Target for this search: a Debye temperature of 362.06 K, within 7.00 K, among 10 crystals that contain bromine. The candidates are calculated one by one with MACE-MPA-0 in MACE. The mean atomic mass of each candidate, known beforehand, is given in the table below.

```
candidate            mean atomic mass (u)
Ba2NaBrO6 (Fm-3m)                    47.4
Cd2Bi2S4IBr (Cm)                     97.8
Li4I3Br (Pm-3m)                      61.0
CsSnI2Br (P4/mmm)                   117.1
Co2BrN (P3m1)                        52.9
Ta4PBr (P4mm)                       139.1
Cs2BrCl (P4/mmm)                     95.3
LaSc2S4Br (P4/mmm)                   54.6
Cs3RbPb4Br12 (Pm)                   113.6
Cs2Rb2Br2O (I4/mmm)                  87.5
```

In earlier work on crystals that contain bromine, crystals with a higher mean atomic mass have mostly shown a lower Debye temperature. The next candidate is chosen with this in mind.

The first calculation, for Li4I3Br, yielded 202.89 K.

The result falls short of the target. The next candidate is therefore Ba2NaBrO6, whose mean atomic mass is lower at 47.4 u. Its result was 365.86 K.

This identifies the crystal in question, and no further candidates were examined.